In this part we want to find the isotropic strain at which the shortest interatomic distance of CdSe (wurtzite) reaches 2.557 Å, within 0.004 Å. To answer this we ran calculations with PBEsol in the unnamed code. The calculations could be done at -3, -2.4, -1.8, -1.2, -0.6 and 0 % only.

The first run, at 0 %, gives 2.633 Å. So far the value is too high. We know that stretching the lattice lengthens the bonds, so the next step was -1.8 %, which gave 2.585 Å. Following a straight line through the two latest points, the target should be at roughly -2.85 %. At -3 %, the closest setting available, we get 2.554 Å. This meets the target of 2.557 Å within the tolerance, which ends the search.